The question here is which of 8 crystals of space group P2/m that contain sulfur has a minimum direct gap of 0.91 eV, within 0.02 eV. I calculated the minimum direct gap for one candidate at a time with optB88-vdW in SIESTA. For each candidate, the mean nearest-neighbour distance was already available from earlier calculations. These values are as follows.

| candidate | mean nearest-neighbour distance (Å) |
|---|---|
| HfPtS4 | 2.475 |
| Pb4TeSeS2 | 3.060 |
| ZrSeS | 2.621 |
| SnSeS | 2.698 |
| GaCdS2Cl | 2.518 |
| HfSeS | 2.597 |
| ZnGaS2Cl | 2.425 |
| ZrHfS4 | 2.560 |

For crystals of space group P2/m that contain sulfur, earlier results indicate that the minimum direct gap is mostly smaller where the mean nearest-neighbour distance is larger. I chose the candidates accordingly.

A first calculation for ZnGaS2Cl gave 0.95 eV. The value was too high. GaCdS2Cl has a larger mean nearest-neighbour distance (2.518 Å) and gave 0.75 eV. I estimated the required mean nearest-neighbour distance at about 2.444 Å with a straight line through the last two points. HfPtS4, at 2.475 Å, was the closest match left and gave 0.85 eV. The search ended without a match. From the results so far and the rule that guided the search, the wanted crystal should have a mean nearest-neighbour distance between 2.425 Å and 2.475 Å, yet none of the untried candidates falls in that range. The closest result was that of ZnGaS2Cl, at 0.95 eV.